The task is to find the pressure that brings the lattice parameter a of ZnHgSeS (R3m) to 4.051 Å. A deviation of up to 0.005 Å is accepted. We use SevenNet-l3i5+D3(BJ) in SevenNet. The calculations can be done at 0, 1, 2 and 4 GPa only.

We start at 1 GPa. The result is 4.025 Å. The value so far is too low. It is known that pressure usually shortens the lattice parameters. The next run therefore used 0 GPa and gave 4.052 Å.

This meets the target of 4.051 Å within the tolerance. The search ends after two runs. The runs suggest, by interpolation, that 4.051 Å is reached exactly at about 0.04 GPa.